# Which pressure gives MgCdSn2O6 (R3) the effective hole mass we want?

The task is to find the pressure at which MgCdSn2O6 (R3) has an effective hole mass of 2.225 mₑ, within 0.009 mₑ. I use PBE in CP2K for the calculations. For this exercise, runs are possible at 0, 4, 8 and 16 GPa only.

Starting at 16 GPa, I obtain 2.114 mₑ.

Too low on the first run, at a setting that cannot be pushed further: so the remaining candidates all lie on one side. The next run uses 4 GPa and gives 2.219 mₑ.

That is close enough to 2.225 mₑ, and the search ends.